The aim is to find the biaxial strain in the (001) plane at which ZnS (zinc blende) has a density of 4.128 g/cm³ (within 0.007 g/cm³), using PBEsol calculations carried out with ABINIT. At -1.5, 0, +1.5 and +3 %, and at no other setting, runs could be performed.

The first run, at -1.5 %, gives 4.264 g/cm³. Because stretching a crystal usually lowers its density, a result that is too high points to +1.5 % as the next setting. That run gives 4.166 g/cm³. From a straight line through the two most recent results, the target should be met at roughly +2.7 %. At +3 %, the nearest available setting, the result is 4.124 g/cm³. This lies within the tolerance, so the search ends here.